Among 10 crystals that contain selenium, we look for one with a transverse speed of sound of 2.26 km/s ± 0.03 km/s. Candidates are calculated one by one with rev-vdW-DF2 in CP2K.

The table lists the known mean atomic mass of every candidate.

| candidate | structure | mean atomic mass (u) |
|---|---|---|
| Cd2TeSe | P4/mmm | 107.8 |
| Pb2TeSe | P4/mmm | 155.2 |
| HfSe2 | Pa-3 | 112.1 |
| Hg2SeS | P-4m2 | 128.1 |
| Sn2TeSe | P4/mmm | 111.0 |
| InSe | rock salt | 96.9 |
| Hg5Te4Se | I4/mmm | 159.2 |
| Ge2SeS | R-3m | 64.1 |
| ZnSe | zinc blende | 72.2 |
| Cd5Te4Se | I4/mmm | 115.1 |

Among crystals that contain selenium, a higher mean atomic mass has mostly gone with a lower transverse speed of sound in earlier results, and the search uses this.

We begin with Pb2TeSe. Its transverse speed of sound comes out as 1.79 km/s.

The last result is below the target, so Hg2SeS follows, whose mean atomic mass of 128.1 u is lower. It yields 1.23 km/s.

The result for Hg2SeS moved away from the target, against the rule of thumb, so the mean atomic mass is not all that counts. The search continues. To raise the value, the next choice has a lower mean atomic mass: Ge2SeS, with 64.1 u, giving 3.05 km/s.

A straight line through the last two results puts the target at a mean atomic mass of about 91.9 u. Of the remaining candidates, InSe comes nearest (96.9 u) and gives 1.63 km/s.

A linear estimate from the last two results places the target near a mean atomic mass of 82.3 u. The closest candidate left is ZnSe, at 72.2 u, which yields 2.25 km/s.

This crystal is the match, and the search concludes.